Determining the biaxial strain in the (100) plane that yields a target density in Si5GeN8 (I-4)

For Si5GeN8 (I-4), the biaxial strain in the (100) plane is to be found at which the density equals 3.77 g/cm³ within 0.01 g/cm³. To this end, a series of calculations is performed in UPET with PET-OMat-S. Runs were possible at 0, +1.5, +3 and +4.5 % only, and the discussion below is confined to these settings.

The search begins at 0 %, where the result is 3.83 g/cm³. At +3 %, the calculation gives 3.72 g/cm³. This setting was selected because the preceding value was too high and because stretching a crystal usually lowers its density.

The straight line defined by the last two results crosses the target at roughly +1.6 %. The run at +1.5 %, the nearest setting, gives 3.77 g/cm³. This is sufficiently close to the target value of 3.77 g/cm³, and the search ends here.